**Matching a target lattice parameter c of LaZn2 (Imma) through adjustment of the pressure**

This section seeks the pressure for which LaZn2 (Imma) attains a lattice parameter c of 7.01 Å, allowing a deviation of 0.04 Å. The lattice parameter c is calculated with SevenNet-l3i5 using SevenNet. Runs were possible at 0, 2, 4 and 6 GPa only, and the discussion below is confined to these settings.

The first calculation, at 2 GPa, gives 7.26 Å.

At 6 GPa, the calculation gives 7.03 Å. This setting was selected because the preceding value was too high and because pressure usually shortens the lattice parameters.

The deviation from the target is within the tolerance. The search is accordingly complete after two runs.